**Finding the biaxial strain in the (001) plane that gives Al2CdTe4 (I-4) a desired strain normal to the plane**

We want to find the biaxial strain in the (001) plane at which Al2CdTe4 (I-4) has a strain normal to the plane of 3.16 %, to within 0.30 %, using LDA calculations in GPAW. Calculations are available only at the following settings: -3, -1.5, +1.5 and +3 %.

Starting at +1.5 %, the result is -1.72 %.

The value so far is too low. Since a crystal that is stretched in a plane usually gets thinner across it, the next setting to try is -1.5 %, which gives 1.62 %.

A linear estimate from the last two points puts the target near -2.9 %, so we run at -3 %, the closest setting, and obtain 3.20 %.

That is close enough to the target of 3.16 %, and the search stops.

It is useful to see these runs side by side, so the table below repeats each of them in the order in which it was made.

```
strain (%)  normal strain (%)
1.5                     -1.72
-1.5                     1.62
-3                       3.20
```